For SiPbS3 (R3c), the aim is a band gap of 1.31 eV, within 0.01 eV. The question is what strain along [0001] under uniaxial stress gets there, and PBEsol calculations in Quantum ESPRESSO 7.5 answer it. Runs are possible at -2, -1, 0, +1 and +2 %, and at no other settings.

To begin with, a calculation at 0 % yields 1.38 eV. The value is above the target. With a single point the direction is unclear, so the next run is at +2 %, giving 1.45 eV. The last two points, joined by a straight line, suggest about −2.0 %. Taking the nearest setting, −2 %, the result is 1.31 eV. That meets the target: at −2 %, the value is 1.31 eV, after three runs in all.